Which biaxial strain in the (0001) plane gives NbWMo2S8 (P3m1) a mean nearest-neighbour distance of 2.443 Å, within 0.001 Å? Runs with GFN1-xTB in tblite 0.8.0 settle it. Runs can be done only at 0, +0.75, +1.5 and +2.25 %.

We start at 0 % and obtain 2.437 Å. So far the result is too low, and stretching a crystal usually moves its atoms apart. The search therefore moves to +1.5 % and obtains 2.449 Å.

A straight line through the last two results points to roughly +0.75 %. We take +0.75 %, the nearest setting available, and get 2.443 Å. The result is close enough to 2.443 Å, and the search ends here.